We are given 15 films that contain nitrogen. We look for one whose electron affinity equals 1.522 eV to within 0.100 eV. Each candidate is calculated separately with PBEsol in the unnamed code.

For each candidate, the band gap is known from earlier work. We list them here.

<table>
<tr><th>candidate</th><th>crystal structure</th><th>film</th><th>band gap (eV)</th></tr>
<tr><td>Sc4InN5(110)</td><td>C2/m</td><td>12.1 Å</td><td>0.923</td></tr>
<tr><td>Ca2PN3(001)</td><td>Cmce</td><td>16.8 Å</td><td>2.690</td></tr>
<tr><td>SrN6(010)</td><td>Fddd</td><td>5.7 Å</td><td>3.839</td></tr>
<tr><td>Ge3N4(0001)</td><td>P6_3/m</td><td>7.7 Å</td><td>0.843</td></tr>
<tr><td>Si3As3N(0001)</td><td>P6_3/m</td><td>3.8 Å</td><td>2.096</td></tr>
<tr><td>LiGe2N3(110)</td><td>Cmc2_1</td><td>9.6 Å</td><td>2.443</td></tr>
<tr><td>Li2SnN2(11-20)</td><td>P-3m1</td><td>9.8 Å</td><td>0.801</td></tr>
<tr><td>CsCN(010)</td><td>Amm2</td><td>11.5 Å</td><td>4.254</td></tr>
<tr><td>CdCN2(11-20)</td><td>R-3m</td><td>5.3 Å</td><td>2.185</td></tr>
<tr><td>NaPN2(110)</td><td>I-42d</td><td>8.8 Å</td><td>2.942</td></tr>
<tr><td>Al2In2P3N(11-20)</td><td>P3m1</td><td>7.7 Å</td><td>1.182</td></tr>
<tr><td>ScAlGaN3(11-20)</td><td>P3m1</td><td>4.8 Å</td><td>1.396</td></tr>
<tr><td>Sc2GaN3(100)</td><td>Cmc2_1</td><td>16.1 Å</td><td>1.055</td></tr>
<tr><td>In2AsN(11-20)</td><td>R3m</td><td>5.8 Å</td><td>0.249</td></tr>
<tr><td>MgZn2N2(10-11)</td><td>P-3m1</td><td>5.1 Å</td><td>0.242</td></tr>
</table>

We can use a trend found in earlier results for films that contain nitrogen. In these crystals, the electron affinity is mostly smaller where the band gap is larger. That guides our choice. We start with CdCN2(11-20). The calculation gives 2.847 eV. The result exceeds the target. The next candidate should have a larger band gap. We take SrN6(010), whose band gap is 3.839 eV, and obtain 1.987 eV. That value is too high. A larger band gap should help, so we try CsCN(010) (4.254 eV). The result is 1.452 eV. The value matches the target within the tolerance. This crystal is the one sought, found after three runs.